**Tuning the maximum zone-centre phonon frequency without LO shift of RbAgI2 (P-3m1) through the pressure**

The question here is which pressure brings the maximum zone-centre phonon frequency without LO shift of RbAgI2 (P-3m1) to 109.5 cm⁻¹ within 1.0 cm⁻¹. It is answered with WC calculations in SIESTA. At settings other than 0, 1, 2, 3 and 4 GPa, no runs could be done.

A first run at 0 GPa results in 99.7 cm⁻¹.

With the first run at the limit of the range and its value too low, only the settings on the far side were left to try. 1 GPa came next and gave 107.6 cm⁻¹.

Going in the same direction, the next run is at 2 GPa, since the last step was not large enough. The result is 112.4 cm⁻¹.

No available setting meets the target. The results for 1 GPa and 2 GPa enclose 109.5 cm⁻¹, yet both lie outside the tolerance. Of these, 1 GPa comes closest with 107.6 cm⁻¹. Interpolating in a straight line gives about 1.4 GPa for the setting that would match.

The table below lists all runs described above, in the order in which they were made.

| pressure (GPa) | max. phonon at Γ, no LO shift (cm⁻¹) |
|---|---|
| 0 | 99.7 |
| 1 | 107.6 |
| 2 | 112.4 |